# Search over biaxial strain in the (001) plane for a given strain normal to the plane of SiO2 (rutile)

This section determines, by PBE calculations in VASP, the biaxial strain in the (001) plane that brings the strain normal to the plane of SiO2 (rutile) to -0.846 % with a tolerance of 0.200 %. Calculations can be run only at the following settings: -3, -1.5, +1.5 and +3 %.

The first run, at -3 %, gives 1.696 %. It is known that a crystal that is stretched in a plane usually gets thinner across it. With the present value too high, the search therefore moves to -1.5 %, which returns 0.801 %. Fitting a straight line to the last two results puts the target at roughly +1.3 %. The closest setting that can be used is +1.5 %, and it gives -0.731 %. The target is reached to within tolerance, and the search ends.